Out of 13 crystals of space group Cm that contain phosphorus, which has a formation energy of −0.1663 eV/atom, within 0.0200 eV/atom? I computed candidates one after another with SevenNet-0 in SevenNet.

Each candidate's mean atomic mass is known in advance:

| candidate | mean atomic mass (u) |
|---|---|
| Al4AsP3 | 34 |
| Ga8SbP7 | 56 |
| Al4B4P7N | 24 |
| Ga4AsP3 | 56 |
| In4AsP3 | 78 |
| Ga3InSb2AsP | 84 |
| In6Sb2AsP3 | 92 |
| Ga5Sb2AsP2 | 73 |
| Al8SbP7 | 35 |
| AlIn3Sb2P2 | 85 |
| AlGa4P2N3 | 41 |
| AlGa2AsP2 | 51 |
| AlGa4P4N | 44 |

Among crystals of space group Cm that contain phosphorus, those with a higher mean atomic mass have mostly had a higher formation energy in earlier results. That guides which candidate to try. First candidate Ga3InSb2AsP, result −0.2010 eV/atom. As the value fell short of the target, In6Sb2AsP3, whose mean atomic mass is higher at 92 u, was calculated next and gave −0.1511 eV/atom. It matches −0.1663 eV/atom, which ends the search after two runs.